At what thickness of a film with (11-20) faces does the band gap of MgHgSe2 (R3m) reach 2.78 eV, within 0.04 eV? Calculations with HSE06@PBE in GPAW 26.7.0 are used to answer this. Structural relaxation had been carried out earlier with r2SCAN. Calculations are available at the following settings only: 4.3, 6.4, 8.6 and 10.7 Å.

The initial run is made at 8.6 Å and gives 2.17 eV. Since the result is too low and its trend with the setting is not yet known, a further run follows at 10.7 Å, with 1.91 eV. The last step went the wrong way, so the next run is at 6.4 Å, on the other side. It gives 2.23 eV. Further along in the same direction, at 4.3 Å, the result is 2.79 eV. This falls within the tolerance of the target, so the search ends.